### Biaxial strain in the (11-20) plane as a control parameter for the mean nearest-neighbour distance of SiGe (P-3m1)

The mean nearest-neighbour distance of SiGe (P-3m1) was calculated with GPAW 26.7.0 at the PBE level for several values of the biaxial strain in the (11-20) plane, until a value of 2.438 Å was reached within 0.001 Å. The search is limited to the values 0, +0.8, +1.6 and +2.4 %, at which calculations can be performed.

The first calculation, performed at +0.8 %, yielded 2.432 Å.

The value obtained so far was too low. Since stretching a crystal usually moves its atoms apart, the search moved to +2.4 %, which gave 2.444 Å.

The target is reached at about +1.60 % according to a straight line through the last two results. At +1.6 %, the closest available setting, 2.438 Å was found.

The target of 2.438 Å is thus met within the tolerance, and the search was concluded after three runs.

The following table collects every run described in this section, in the sequence in which it was carried out.

```
strain (%)  mean nearest-neighbour distance (Å)
0.8                                       2.432
2.4                                       2.444
1.6                                       2.438
```